Search among crystals that contain tungsten for a specified maximum zone-centre phonon frequency without LO shift

Among 13 crystals that contain tungsten, a crystal with a maximum zone-centre phonon frequency without LO shift of 873.7 cm⁻¹ (tolerance 20.0 cm⁻¹) is sought. Candidates are calculated one after the other with PET-OMAD-S+D3(BJ) using UPET. Values of the mean nearest-neighbour distance are available for all candidates from earlier calculations. They are set out in the following table.

```
candidate          mean nearest-neighbour distance (Å)
W2SeS3 (Pmm2)                                   2.4079
W2Te3Se (P3m1)                                  2.6431
W2MoSi6 (C222)                                  2.5303
InAgW2O8 (P2)                                   1.9049
WS2 (R3m)                                       2.3888
WMoSe2S2 (Pm)                                   2.4216
MgZnW2O8 (P2)                                   1.8732
WMoSe4 (P-6m2)                                  2.5059
W5Se4S6 (Cm)                                    2.4173
WMoTeSe3 (Pmn2_1)                               2.5372
WMoO4 (Cm)                                      2.0135
WMoS4 (P-6m2)                                   2.3838
WPBr (R3m)                                      2.4718
```

For crystals that contain tungsten, a lower maximum zone-centre phonon frequency without LO shift has mostly been found together with a larger mean nearest-neighbour distance in earlier results, and candidates are chosen on this basis.

1. The first crystal calculated is WPBr, with a maximum zone-centre phonon frequency without LO shift of 398.4 cm⁻¹.
2. Since the result is too low, a smaller mean nearest-neighbour distance is required. The candidate MgZnW2O8 (1.8732 Å) gives 898.6 cm⁻¹.
3. A straight line through the last two results puts the target at a mean nearest-neighbour distance of about 1.9030 Å. Of the remaining candidates, InAgW2O8 comes nearest (1.9049 Å) and gives 866.4 cm⁻¹.

The search is ended here, since this crystal is the one sought. It was found after three runs.